We want to find the biaxial strain in the (0001) plane at which WS2 (P6_3/mmc) has a density of 7.584 g/cm³, give or take 0.020 g/cm³. The runs use PBE+D3(BJ) in GPAW. Only the following settings are available for runs: 0, +1.2, +2.4 and +3.6 %.

Running at 0 % first, we obtain 7.888 g/cm³.

We know that stretching a crystal usually lowers its density. With the current value too high, the workflow steps to +2.4 % and obtains 7.581 g/cm³.

Since the value is within the tolerance, the workflow stops at this point.